To find which of 12 films with (11-20) faces has an ionisation energy of 6.158 eV within 0.100 eV, I calculated the candidates one by one using VASP at the PBE+D4 level. The geometry of each crystal comes from a prior relaxation with PBEsol.

The band gap of each candidate is known from earlier calculations and is listed in the following table.

| candidate | crystal structure | film | band gap (eV) |
|---|---|---|---|
| ZnS(11-20) | wurtzite | 5.7 Å | 2.861 |
| In2AsP(11-20) | R3m | 10.6 Å | 0.914 |
| GaAlAs2(11-20) | P3m1 | 6.0 Å | 0.839 |
| Cd2SeS(11-20) | R3m | 6.3 Å | 1.660 |
| InN(11-20) | wurtzite | 3.5 Å | 1.084 |
| BaSrNF(11-20) | R3m | 5.8 Å | 0.338 |
| KCaCO3F(11-20) | – | 8 Å, O at the surface | 3.916 |
| GaAs(11-20) | wurtzite | 12.0 Å | 1.130 |
| SrAl2Si2(11-20) | P-3m1 | 8.4 Å | 0.430 |
| MgCdTe2(11-20) | R3m | 4.6 Å | 2.419 |
| Ca2BrN(11-20) | R-3m | 3.7 Å | 1.066 |
| AlBBiAs(11-20) | R3m | 7.9 Å | 0.445 |

The choice was guided by earlier results for films with (11-20) faces, in which a larger band gap mostly came with a higher ionisation energy.

I began with In2AsP(11-20), which gave 4.984 eV.

To bring the value up, I chose Cd2SeS(11-20), whose band gap is larger at 1.660 eV. Its result was 5.704 eV.

A straight line through the last two results put the target at a band gap of about 2.130 eV. Of the remaining candidates, MgCdTe2(11-20) came nearest (2.419 eV) and gave 5.619 eV.

MgCdTe2(11-20) did not follow the expected trend, and its result lies further from the target. Factors other than the band gap evidently play a part. As the result was below the target, the next candidate needed a larger band gap. ZnS(11-20), with 2.861 eV, gave 6.190 eV.

That places the crystal within the tolerance, and the search among the candidates ended there.